This part of the work searches over biaxial strain in the (001) plane for YFeCu (Imma) until its maximum atomic spin moment matches 1.93 μB to within 0.01 μB, using PBE calculations in SIESTA. Runs are only possible at -2, -1, 0, +1 and +2 %.

We started at +2 % and got 2.08 μB. A value that is too high from the very end of the range narrows things down to one side. Our next run therefore used 0 %, and it returned 1.99 μB. A linear estimate from the last two runs points to about -1.3 %. The nearest available setting is -1 %, and it gives 1.93 μB. That is within the tolerance, so the search ends here after three runs.